# Selecting among crystals that contain oxygen a crystal with a chosen density

Here we search 10 crystals that contain oxygen for one with a density of 4.3 g/cm³, accepting a deviation of 0.2 g/cm³. The calculations, made one candidate at a time, use PBEsol in VASP.

The following table lists the known mean atomic mass of each crystal.

| candidate | structure | mean atomic mass (u) |
|---|---|---|
| Sr2ZrSnO6 | Pmm2 | 48.1 |
| Pb2TeO5 | C2/c | 77.7 |
| Cs2LiVO4 | Cmc2_1 | 48.5 |
| Na2Li2SeO | R3m | 25.8 |
| NaClO3 | P2_13 | 21.3 |
| WMoO5 | Pmc2_1 | 51.4 |
| Ca3Cu2Cl2O4 | I4/mmm | 34.7 |
| LaYAl2O6 | R32 | 37.8 |
| SiO2 | P2_12_12_1 | 20.0 |
| LuYAl2O6 | Imm2 | 41.4 |

For crystals that contain oxygen, earlier results suggest a simple rule: where the mean atomic mass is higher, the density is mostly higher as well. We let this rule guide the search.

To begin with, we calculate NaClO3 and find a density of 2.5 g/cm³.

We are below the target, so we look for a higher mean atomic mass. The choice falls on LaYAl2O6, with 37.8 u, which gives 6.0 g/cm³.

Assuming a straight line through the two most recent points, the target should correspond to a mean atomic mass of about 29.8 u. We therefore calculate Na2Li2SeO, whose mean atomic mass of 25.8 u is closest, and obtain 2.6 g/cm³.

A linear estimate from the last two results suggests a mean atomic mass of roughly 31.8 u. Among those left, Ca3Cu2Cl2O4 is the nearest, at 34.7 u. Its result is 4.1 g/cm³.

This crystal meets the target within the tolerance, which concludes the search.